### Looking through crystals that contain platinum for the density of states near the Fermi level we are after

Among 13 crystals that contain platinum, which one has a density of states near the Fermi level close to 0.190 states/eV per atom? We accept anything within 0.020 states/eV per atom. Each run is an r2SCAN calculation in VASP.

Here is the mean nearest-neighbour distance of each candidate. We know these from earlier calculations.

```
candidate      structure  mean nearest-neighbour distance (Å)
Sr2ZnPt              R3m                               2.8946
LaPt                Cmcm                               3.0445
HfPt                Cmcm                               2.7301
AlCu2Pt              R3m                               2.4950
ZrNiPt2Ge4            Pm                               2.4677
PtRu              P4/mmm                               2.7144
YPt2         cubic Laves                               2.8605
PtSe2               Pnnm                               2.5281
ZrPtSi2             Pmma                               2.5506
PdPt3Si2Ge2           Pm                               2.4517
PtPb              P6/mmm                               2.8978
NaPt3C            P6/mmm                               2.2389
Al4CoNiPt2            Pm                               2.4464
```

We can lean on earlier results for crystals that contain platinum. In those, the density of states near the Fermi level is mostly higher where the mean nearest-neighbour distance is larger. So we pick candidates with that in mind. The first candidate is ZrNiPt2Ge4. Its density of states near the Fermi level comes out at 0.467 states/eV per atom. Too high. We move to NaPt3C, whose mean nearest-neighbour distance is smaller at 2.2389 Å. That gives 0.197 states/eV per atom. This meets 0.190 states/eV per atom within the tolerance. So the search has found its crystal.